For BaSr2Ti2SnO9 (P3m1), the biaxial strain in the (11-20) plane is sought at which the density equals 5.70 g/cm³ to within 0.01 g/cm³. The density is calculated with PBE using VASP. Calculations could be carried out only at the following settings: 0, +1, +2 and +3 %.

The initial run at +3 % returned 5.46 g/cm³. Since the value so far is too low and stretching a crystal usually lowers its density, the search continued with +2 %. This run gave 5.54 g/cm³. A straight line through the last two runs reaches the target at about 0.0 %. The nearest available setting, 0 %, gave 5.70 g/cm³. The result agrees with the target of 5.70 g/cm³ within the tolerance, so no further runs are needed. The search took three runs.